Matching a target band gap within a set of crystals of space group I4_1/amd that contain oxygen

The question here is which of 10 crystals of space group I4_1/amd that contain oxygen has a band gap of 4.13 eV, within 0.20 eV, where the band gap is calculated with HSE06 in the unnamed plane-wave code one candidate at a time. Earlier calculations already give the volume per atom of each candidate, as listed in the table below.

| candidate | volume per atom (Å³) |
|---|---|
| SnO2 | 13.528 |
| Cu2PbO2 | 15.164 |
| BaCu2O2 | 16.634 |
| BiVO4 | 14.273 |
| HfSiO4 | 10.788 |
| ZrSiO4 | 10.885 |
| TiO2 | 11.296 |
| SrCu2O2 | 14.800 |
| LuVO4 | 12.809 |
| NbO2 | 11.643 |

Among crystals of space group I4_1/amd that contain oxygen, a larger volume per atom has mostly gone together with a smaller band gap in earlier results. We use this to choose the next candidate. Starting with NbO2, the band gap is 0.00 eV. Below target. A candidate with a smaller volume per atom is taken: ZrSiO4, volume per atom = 10.885 Å³, giving 6.49 eV. A straight line through the last two results puts the target at a volume per atom of about 11.161 Å³. Of the remaining candidates, TiO2 comes nearest with 11.296 Å³, and it gives 3.71 eV. The search ends here without a match. Going by the results so far and the rule that guided the search, the crystal we are after should have a volume per atom between 10.885 Å³ and 11.296 Å³, but none of the candidates we have not yet tried falls in that range. The closest result came from TiO2, at 3.71 eV.